r2SCAN calculations in VASP are run on 11 crystals that contain indium, one at a time, until one shows a minimum direct gap of 1.60 eV within 0.07 eV. The table lists the volume per atom of each candidate, taken from earlier calculations.

```
candidate	structure	volume per atom (Å³)
Mg2InCuS4	I-42m	21.9
Li3In2CoO6	C2/m	10.0
Al2GaInSb4	Cm	30.7
Cs3RbLi2In2I12	R3m	42.2
AlIn6As5P2	Cm	26.8
LaInO3	cubic perovskite	14.2
In7As2P5	C2	26.5
Zn2AlIn3O8	R-3m	11.9
Ga2InSbP2	Imm2	24.5
Sc2GaIn2N5	R-3m	11.5
InAgI2	I4/mcm	33.9
```

In earlier results on crystals that contain indium, the minimum direct gap was mostly smaller for those with a larger volume per atom. This trend guides the choice. The first calculation, for AlIn6As5P2, gives a minimum direct gap of 0.62 eV. The result lies below the target. A crystal with a smaller volume per atom comes next, LaInO3 (14.2 Å³), and gives 2.67 eV. The last two results, joined by a straight line, point to a volume per atom of roughly 20.8 Å³. Among those left, Mg2InCuS4 is closest at 21.9 Å³, and its result is 1.56 eV. This crystal is the match, and the search concludes.